The aim is to find, among 8 crystals of space group P4/mmm, a crystal whose c-axis Drude plasma energy is 5.41 eV within 0.10 eV. We use LDA in VASP and calculate one candidate at a time.

The Fermi velocity of each candidate is known from previous calculations and is given in the table.

| candidate | mean Fermi velocity (×10⁵ m/s) |
|---|---|
| TiGa | 4.249 |
| IrW | 8.112 |
| AuPt | 5.186 |
| CoW | 5.172 |
| AgPt | 5.510 |
| RhW | 7.823 |
| TiAl2Pt | 3.651 |
| TiAl2Ni | 3.828 |

For crystals of space group P4/mmm, earlier results suggest that the Fermi velocity and the c-axis Drude plasma energy tend to rise together. That helps in choosing which candidate to try.

1. The first candidate is TiGa, and its c-axis Drude plasma energy comes out as 4.34 eV.
2. Too low, so we pick a higher Fermi velocity. For AgPt, with 5.510 ×10⁵ m/s, we get 5.40 eV.

This crystal is the one we were looking for.